Finding the pressure at which InP (zinc blende) reaches a target shortest interatomic distance

The task is to find the pressure at which InP (zinc blende) has a shortest interatomic distance of 2.486 Å, to within 0.010 Å. Calculations with r2SCAN, performed in the unnamed plane-wave code, provide the answer. Runs are available at -2, -1, 0, 3, 7, 15, 22.5, 30, 50, 75 and 100 GPa and at no other settings.

The first run, at 0 GPa, gives 2.558 Å. Because the current value is too high and pressure usually brings the atoms closer together, the setting is moved accordingly. The run at 30 GPa gives 2.352 Å. A linear estimate from the last two runs places the target near 10.5 GPa. We therefore run at 7 GPa, the closest setting available, and obtain 2.487 Å. The result falls within the tolerance, and the search stops after three runs.

All of the runs discussed so far are collected in the following table, in the order of execution.

| pressure (GPa) | shortest distance (Å) |
|---|---|
| 0 | 2.558 |
| 30 | 2.352 |
| 7 | 2.487 |